### A target mean nearest-neighbour distance among crystals that contain oxygen

To find which of 9 crystals that contain oxygen reaches a mean nearest-neighbour distance of 2.295 Å within 0.020 Å, calculations with PET-MAD-S 1.6 in UPET are made candidate by candidate. The table below lists the mean atomic mass, already known, for each candidate.

| candidate | structure | mean atomic mass (u) |
|---|---|---|
| MgHfSi2O7 | C2 | 33.7 |
| SnSiO4 | Pmma | 35.1 |
| Ba3PdO4 | I4/mmm | 72.8 |
| TiO | C2/m | 31.9 |
| RuO2 | I4_1/amd | 44.4 |
| Sr2VGaO6 | P4/mmm | 39.2 |
| GeCO4 | C2 | 24.8 |
| SiO2 | C2/c | 20.0 |
| Zn4TeO7 | F-43m | 41.8 |

Among crystals that contain oxygen, a higher mean atomic mass has mostly gone with a larger mean nearest-neighbour distance in earlier results, and this guides the search.

To begin with, Sr2VGaO6 is calculated and yields 2.035 Å. The value falls short, so the choice falls on a higher mean atomic mass: RuO2 (44.4 u) yields 1.965 Å. Here the rule of thumb fails: RuO2 moved the result away from the target, and the mean atomic mass is clearly not all that counts. The search proceeds. With the result below the target, Ba3PdO4 is chosen for its higher mean atomic mass of 72.8 u. It gives 2.307 Å. The crystal thus meets the target within the tolerance, and the search ended.